### Target mean nearest-neighbour distance among crystals that contain aluminium

Goal: a mean nearest-neighbour distance of 2.17 Å, within 0.03 Å, among 15 crystals that contain aluminium. One candidate per run, calculated with r2SCAN in the unnamed plane-wave code.

Each candidate is listed with its known mean atomic mass:

```
candidate   structure  mean atomic mass (u)
TiNbAlC        P6_3mc                 44.94
AlIn4Sb5           Cm                109.51
Zn2AlAuTe4      I-42m                108.14
ScAlIn4N6        P3m1                 51.27
AlAg5           P-62m                 94.39
Al2In3P5         Imm2                 55.33
Sc4AlN5          Immm                 27.68
Nb3AlC2      P6_3/mmc                 54.95
AlGePbH          P3m1                 76.95
AlGa4Sb3P2         Cm                 73.31
Al5SbAs3P         R3m                 51.24
Al5AsP3N         Imm2                 31.68
TiAl5            R-3c                 30.46
ScTaVAlO8         I-4                 35.99
AlN         rock salt                 20.49
```

For crystals that contain aluminium, the mean nearest-neighbour distance is mostly larger where the mean atomic mass is higher, according to earlier results. The next candidate is chosen on this basis.

The search starts with AlGa4Sb3P2, whose mean nearest-neighbour distance comes out as 2.48 Å. Since the value is too high, the next candidate is TiNbAlC, whose mean atomic mass is lower (44.94 u). Result: 2.32 Å. Too high. A candidate with a lower mean atomic mass is next, TiAl5 (30.46 u), which gives 2.74 Å. TiAl5 runs against the heuristic: its result lies further from the target. Other factors than mean atomic mass matter, so the search continues. Next, with a lower mean atomic mass: AlN (20.49 u), giving 2.02 Å. The linear estimate from the last two results is a mean atomic mass of about 22.57 u. The closest candidate left is Sc4AlN5, at 27.68 u, which gives 2.18 Å. This crystal is the one sought, and the search ends.